## Tuning the volume per atom of MnFeCo3Ni3 (P-4m2) by biaxial strain in the (001) plane

The question addressed here is at which biaxial strain in the (001) plane the volume per atom of MnFeCo3Ni3 (P-4m2) comes to 10.90 Å³ within 0.01 Å³. Calculations with SevenNet-0 in SevenNet provide the answer. Runs can be carried out at -1, 0, +1 and +2 %, and at no other setting.

A first calculation at 0 % yields 10.95 Å³. Physical reasoning fixes the next step. The present value is too high, and stretching a crystal usually gives it more volume, so the search continues with -1 %, giving 10.90 Å³. This value lies within the tolerance of the target, so the search stops here.